Matching a desired formation energy within crystals that contain titanium

A formation energy of −2.1703 eV/atom, within 0.1000 eV/atom, was sought among 13 crystals that contain titanium by calculating one candidate at a time with PBEsol in VASP 6.6.1.

Earlier calculations have provided the mean nearest-neighbour distance for each candidate. These values are given below.

| candidate | mean nearest-neighbour distance (Å) |
|---|---|
| TiAl2Ni3 (P-3m1) | 2.4944 |
| TiCo2Cu (P3m1) | 2.4622 |
| Ti3Fe3Sn2 (P-6m2) | 2.6202 |
| TiTa6 (R-3) | 2.8203 |
| HfTi5Ga4 (P4/m) | 2.5907 |
| LiTi2 (P6_3/mmc) | 2.6327 |
| Ti2Ta2NbRu5 (P4/mmm) | 2.6596 |
| KLaTi2O6 (Fm-3m) | 2.1042 |
| HfTi2C3 (P-3m1) | 2.1904 |
| TiHgB2O6 (R-3) | 1.5389 |
| TiSiSnC (Pmm2) | 2.1335 |
| Zr2HfTiO8 (P-42m) | 1.9892 |
| ZrTi2NbO8 (C2/m) | 1.9911 |

In the search, use was made of the tendency, seen in earlier results for crystals that contain titanium, of a larger mean nearest-neighbour distance to go mostly with a higher formation energy.

First, HfTi5Ga4 was calculated, yielding a formation energy of −0.4448 eV/atom. Too high a result led to the choice of a crystal with a smaller mean nearest-neighbour distance, namely TiSiSnC (2.1335 Å), which yielded 0.4107 eV/atom. For TiSiSnC, the value departed from the target, showing that the mean nearest-neighbour distance is not all that matters. The search went on. A crystal with a smaller mean nearest-neighbour distance was needed after this high value, and TiHgB2O6, at 1.5389 Å, was calculated, giving −2.2380 eV/atom. This crystal was therefore identified as the one sought, after three runs.